The task is to find the biaxial strain in the (001) plane at which the band gap of SiO2 (rutile) reaches 5.20 eV, within 0.03 eV. We answer it with PBE calculations in VASP 6.6.1. Calculations are available only at -3.6, -2.4, -1.2 and 0 %, so the answer has to be chosen from among these settings.

A first calculation at 0 % yields 5.01 eV.

We started at one end of the available settings, and the value there is too low. Only the settings on the opposite side can help, so the next run uses -2.4 % and yields 5.41 eV.

On a straight line through the last two points, the target lies at about -1.1 %. The closest setting we can use is -1.2 %, and there the result is 5.21 eV.

Since this lies within the tolerance of the target value, we stop here, having made three runs in total.